# Determination of the shear strain between [001] and [110] that gives K2Te (antifluorite) a specified mean nearest-neighbour distance

The objective is a mean nearest-neighbour distance of 3.5307 Å for K2Te (antifluorite), to within 0.0020 Å, by adjusting the shear strain between [001] and [110]. Each run is a PET-MAD-S 1.6 calculation in UPET. Only the following settings can be evaluated: 0, +1.8, +3.6 and +5.4 %.

The search begins at +5.4 %, which gives 3.4808 Å. With the first run at the limit of the range giving too low a value, the remaining settings all lie on one side of it. Of these, +1.8 % is taken next. The result is 3.5139 Å. A linear estimate from the last two runs places the target near 0.0 %. The run is therefore made at 0 %, the closest available setting, and gives 3.5303 Å. The result agrees with the target of 3.5307 Å within the tolerance, so no further runs are needed.